### Finding the biaxial strain in the (001) plane for a set volume per atom in PtRu5 (Pmmn)

Here, PBEsol calculations in SIESTA locate the biaxial strain in the (001) plane that gives PtRu5 (Pmmn) a volume per atom of 13.77 Å³ to within 0.02 Å³. Runs are possible at -0.75, 0, +0.75 and +1.5 % only.

The search begins at 0 %, which yields 13.63 Å³.
The current value is too low. It is known that stretching a crystal usually gives it more volume. This points the search to +1.5 %, and the run there gives 13.91 Å³.
A linear estimate from the last two runs puts the target near +0.75 %. The run at +0.75 %, the closest setting available, gives 13.77 Å³.
The value falls within the tolerance of the target, which ends the search.